This search looked for a crystal among 13 crystals of four elements whose bulk modulus came to 187.0 GPa within 5.0 GPa, calculating each candidate in turn with PBEsol in VASP.

The formation energy of each candidate was known from earlier calculations and is listed in the table below.

<table>
<tr><th>candidate</th><th>formation energy (eV/atom)</th></tr>
<tr><td>Be2SiSnSb4 (I-4)</td><td>0.079</td></tr>
<tr><td>BiCN2F (Cmcm)</td><td>−0.529</td></tr>
<tr><td>Sr2TiMnO6 (Fm-3m)</td><td>−2.857</td></tr>
<tr><td>Rb2MgZnH6 (Fm-3m)</td><td>−0.160</td></tr>
<tr><td>ScZn2PN4 (I-4)</td><td>−0.834</td></tr>
<tr><td>GaBAsP (Pmm2)</td><td>−0.086</td></tr>
<tr><td>Al2Ga2Sb3As (P-4m2)</td><td>−0.140</td></tr>
<tr><td>Mg2BeCdS4 (Cm)</td><td>−1.072</td></tr>
<tr><td>In4SbAsP2 (Pmm2)</td><td>−0.137</td></tr>
<tr><td>Li2ScInO4 (I-4m2)</td><td>−2.431</td></tr>
<tr><td>SnPbSeS (Pmm2)</td><td>−0.480</td></tr>
<tr><td>AlAgTeSe (I2_12_12_1)</td><td>−0.420</td></tr>
<tr><td>Mg6TeSO12 (R-3)</td><td>−2.170</td></tr>
</table>

For crystals of four elements, earlier results showed that the bulk modulus was mostly lower where the formation energy was higher. The search made use of this. In4SbAsP2 was calculated first and gave 56.3 GPa. The result fell short of the target, and Sr2TiMnO6, whose formation energy was −2.857 eV/atom, was chosen for its lower formation energy. It gave 189.2 GPa. This crystal was the one sought, and no further candidates were examined.